## Finding the right band gap among crystals of three elements

Which of 10 crystals of three elements had a band gap of 5.032 eV, within 0.100 eV? The band gap was calculated for one candidate at a time with HSE06 in VASP 6.6.1. The atomic positions and cells came from an earlier relaxation with PBE. The known mean atomic mass of the candidates is shown in the following table.

```
candidate	mean atomic mass (u)
Zn3AsP (Cmme)	60.4
AlGa2N3 (P3m1)	34.7
NaNbO3 (cubic perovskite)	32.8
Pb6TeSe5 (P3m1)	147.1
Zn2TeSe (P-4m2)	84.3
Mg4Se3S (Pm-3m)	45.8
Na2NiF6 (Fm-3m)	24.3
CaMg3O4 (Pm-3m)	22.1
ZrFeO3 (R3c)	39.0
Na3ICl2 (P-3m1)	44.5
```

This rule held for crystals of three elements in earlier results: those with a higher mean atomic mass mostly had a smaller band gap. It shaped the order of the search.

The first candidate was Pb6TeSe5, with a band gap of 1.424 eV. That was too low, so the next candidate had a lower mean atomic mass: Zn3AsP, with 60.4 u. It gave 0.000 eV. Contrary to the rule of thumb, Zn3AsP took the value further from the target. The mean atomic mass alone did not decide the outcome, and the search continued. Since the value was below the target, CaMg3O4 was tried next, with a lower mean atomic mass of 22.1 u. The result was 5.064 eV. The match was close enough to 5.032 eV, and the search among the crystals ended with this one.